I want to know at what share of Ge replaced by Si the band gap of GeO2 (Pbcn) comes to 6.86 eV, within 0.20 eV, and I determine this from r2SCAN calculations run in VASP. Only the following settings can be run: 0, 25, 50, 75 and 100 %.

A first calculation at 25 % yields 3.42 eV. Too low. A single run gives no direction, so I added a run at 0 % and got 2.72 eV. The change went the wrong way, so the next setting is 50 %, on the opposite side. It yields 4.20 eV. Closer, but still short of the target. Going further, to 75 %, gives 5.14 eV. The direction was right, but the step was too short. The next run is at 100 %, with 6.72 eV. This is close enough to the target of 6.86 eV, and the search ends after five runs.

Below is a summary of each run mentioned so far, kept in the order they were made.

```
share replaced (%)	band gap (eV)
25	3.42
0	2.72
50	4.20
75	5.14
100	6.72
```